The volume per atom of Ti2Ta3C5 (C2/m) as a function of strain along [010] under uniaxial stress

Calculations with PBEsol in SIESTA 5.4.2 serve to find the strain along [010] under uniaxial stress that brings the volume per atom of Ti2Ta3C5 (C2/m) to 10.519 Å³, to within 0.010 Å³. Calculations are available only at -1.5, -0.75, 0, +0.75 and +1.5 %, so the answer must be chosen from these settings.

The search begins at 0 % with a value of 10.601 Å³. It is known that stretching a crystal usually gives it more volume. The present value is too high, so the search moves to −0.75 % and obtains 10.544 Å³.

The change was in the right direction yet fell short, and −1.5 % is tried next, with 10.488 Å³ as the result. Neither −1.5 % nor −0.75 % reaches 10.519 Å³ within the tolerance, although their results enclose it and the two settings are neighbours. The better of them is −0.75 %, giving 10.544 Å³. A straight line between their results meets the target at about −1.08 %.